For Na2TaNbO6 (R3), we ask which biaxial strain in the (0001) plane gives a band gap of 2.67 eV, with a tolerance of 0.01 eV, and answer it with PBE runs in GPAW. Runs can be performed at -1, 0, +1 and +2 %, but not at any intermediate setting.

Starting at 0 %, we obtain 2.77 eV. That is above the target. A second run, at +1 %, gives 2.72 eV and shows the direction. Fitting a straight line to the last two runs gives about +2.0 %. Running at +2 %, the nearest setting, yields 2.67 eV. That result meets the target of 2.67 eV within the tolerance, and we stop after three runs.